Selecting one of the crystals that contain aluminium by its band gap

The aim is to find, among 12 crystals that contain aluminium, one with a band gap of 1.803 eV ± 0.200 eV. Candidates are calculated one by one with r2SCAN in GPAW. All structures had first been relaxed using PBEsol. The table below gives the known mean atomic mass for each candidate.

```
candidate            mean atomic mass (u)
LaLuAl2O6 (R32)                     46.38
AlW3 (Fm-3m)                       144.63
AlCoCuIr (F-43m)                    85.42
Al4Sb3P (P-43m)                     63.02
Al2GaN3 (I-4m2)                     27.62
Ga3AlN4 (P-43m)                     36.52
InAlN2 (P-4m2)                      42.45
ScAlPd2 (Heusler)                   71.19
Sc2AlInO6 (P-6m2)                   32.77
CaAl2 (cubic Laves)                 31.35
Al3SbAsP (Cm)                       51.43
Al2AsP (Pmn2_1)                     39.96
```

Earlier data on crystals that contain aluminium show a trend. A higher mean atomic mass mostly comes with a smaller band gap.

1. The search begins with InAlN2. The calculated band gap is 1.568 eV.
2. To bring the value up, a crystal with a lower mean atomic mass is chosen. This is Ga3AlN4 (36.52 u), which gives 2.962 eV.
3. Too high. Next is Al2AsP, whose mean atomic mass is higher at 39.96 u. The result is 1.716 eV.

This crystal is the one that was looked for.